Goal: find among 8 films with (001) faces that contain iodine a crystal whose electron affinity is 5.2 eV, within 0.1 eV. Each candidate was calculated separately with PBEsol in VASP 6.6.1.

Values of mean nearest-neighbour distance for all candidates were available from earlier calculations:

| candidate | crystal structure | film | mean nearest-neighbour distance (Å) |
|---|---|---|---|
| LiI(001) | – | 15 Å, Li at the surface | 2.877 |
| Li3Ag2I5(001) | – | 15 Å, Ag at the surface | 2.925 |
| Na2Li3I5(001) | – | 15 Å, Na at the surface | 2.947 |
| CaI2(001) | Pnnm | 11.4 Å | 3.030 |
| Cd2P3I(001) | C2/c | 3.7 Å | 2.428 |
| KI(001) | rock salt | 7.0 Å | 3.468 |
| NaIO4(001) | I4_1/a | 8.8 Å | 1.902 |
| Li3Cu2I5(001) | – | 15 Å, Cu at the surface | 2.747 |

The choice followed earlier results for films with (001) faces that contain iodine, in which a larger mean nearest-neighbour distance was mostly accompanied by a smaller electron affinity. For CaI2(001), the first candidate, the result was 2.5 eV. This was too low, so a crystal with a smaller mean nearest-neighbour distance came next: Cd2P3I(001), whose mean nearest-neighbour distance is 2.428 Å. It gave 3.7 eV. Since the result was too low, we chose NaIO4(001), with a smaller mean nearest-neighbour distance (1.902 Å). Its result was 6.1 eV. Between 1.902 Å and 2.428 Å was where the mean nearest-neighbour distance of the wanted crystal should have been, according to the search rule and the results collected. When the search ended, no candidate left untried had a mean nearest-neighbour distance in that range. The result nearest to it came from NaIO4(001), at 6.1 eV.